The question here is what biaxial strain in the (010) plane brings the density of AuGe4 (Ccce) to 8.383 g/cm³, to within 0.010 g/cm³. Calculations with PET-MAD-S 1.6 in UPET 0.3.1 answer it. The runs are limited to the following settings: -1.2, 0, +1.2 and +2.4 %.

The first calculation, at 0 %, gives 8.462 g/cm³. Stretching a crystal usually lowers its density. Given that the value is too high, +1.2 % is the sensible next setting, and it gives 8.390 g/cm³. That meets the target of 8.383 g/cm³ within the tolerance. The search is finished.